## Screening crystals of space group I-4 by maximum zone-centre phonon frequency without LO shift

Out of 13 crystals of space group I-4, we look for one with a maximum zone-centre phonon frequency without LO shift of 384.43 cm⁻¹, within 20.00 cm⁻¹, and compute the maximum zone-centre phonon frequency without LO shift one candidate at a time with MACE-MPA-0 in MACE. The table below collects the volume per atom of each candidate, as earlier calculations give it.

```
candidate,volume per atom (Å³)
ZnSi2GeN4,11.6
Ga4InSb5,31.0
HfWS4,26.0
LuScTa2O8,11.7
B2AsPO8,11.7
BeAg2SnSe4,25.0
YScTa2O8,12.1
AlIn2AsN4,14.5
TlGe2AsN4,14.3
Y2WSiO8,12.1
MgZn4S5,20.8
CdAu2SiSe4,26.2
AlGa4N5,11.5
```

We lean on a trend from earlier results. In crystals of space group I-4, the ones with a larger volume per atom mostly show a lower maximum zone-centre phonon frequency without LO shift, and that tells us where to look.

1. The first candidate is ZnSi2GeN4, which gives 872.12 cm⁻¹.
2. That is too high, so we pick a crystal with a larger volume per atom: BeAg2SnSe4, at 25.0 Å³, which gives 459.26 cm⁻¹.
3. We take a linear estimate through the last two results: a volume per atom of about 27.4 Å³. The best match left is CdAu2SiSe4, at 26.2 Å³, which gives 330.41 cm⁻¹.
4. A straight line through the last two results puts the target at a volume per atom of about 25.7 Å³. Of the crystals left, HfWS4 comes nearest, at 26.0 Å³, and gives 377.14 cm⁻¹.

Here we find it: this is the crystal we are after.